Finding the thickness of a film with (110) faces at which TiNbC2 (P4/mmm) reaches a target surface energy

At which thickness of a film with (110) faces does the surface energy of TiNbC2 (P4/mmm) reach 1.763 J/m², within 0.007 J/m²? This question is answered by calculations with PET-OMAD-S in UPET. Runs are available at 4.4, 6.6, 8.8 and 11 Å and at no other settings.

At 8.8 Å, the calculation yields 1.707 J/m².

The result falls short of the target. With only one run, the direction is not yet known, so 6.6 Å is tried next, giving 1.768 J/m². Since this is within the tolerance, the search is complete.